Adjustment of biaxial strain in the (0001) plane to obtain a given density in Al4In3As4P3 (R3m)

The aim is to find the biaxial strain in the (0001) plane for which Al4In3As4P3 (R3m) has a density of 4.401 g/cm³, to within 0.010 g/cm³. Calculations with PET-OMAD-S+D3(BJ), carried out in UPET, serve this purpose. Only the settings -1.6, -0.8, 0, +0.8 and +1.6 % are accessible to calculation.

The first run, at 0 %, gives 4.305 g/cm³.

The result so far is too low. The relation that stretching a crystal usually lowers its density determines the side on which the search continues, and the calculation at -0.8 % yields 4.353 g/cm³.

A straight line through the last two runs reaches the target at about -1.60 %. The nearest available setting is -1.6 %, which gives 4.402 g/cm³.

The result is therefore close enough to the target of 4.401 g/cm³, and the search ends after three runs.